The strain along [110] under uniaxial stress at which Ba2ZrTiO6 (Fm-3m) attains a prescribed volume per atom

At which strain along [110] under uniaxial stress does Ba2ZrTiO6 (Fm-3m) reach a volume per atom of 13.498 Å³, within 0.005 Å³? This is answered with PET-OMAD-S calculations in UPET 0.3.1. Only the settings -1.5, -1, -0.5 and 0 % are available for calculation.

The search starts at 0 %, which gives 13.530 Å³. The last result was too high. The relevant physical fact is that stretching a crystal usually gives it more volume. Accordingly, -1 % was chosen next. This run gave 13.463 Å³. Drawing a straight line through the last two runs gives about -0.48 %. At -0.5 %, the nearest available setting, the result is 13.497 Å³. This result matches the target of 13.498 Å³ within the tolerance. The search ends here, after three runs.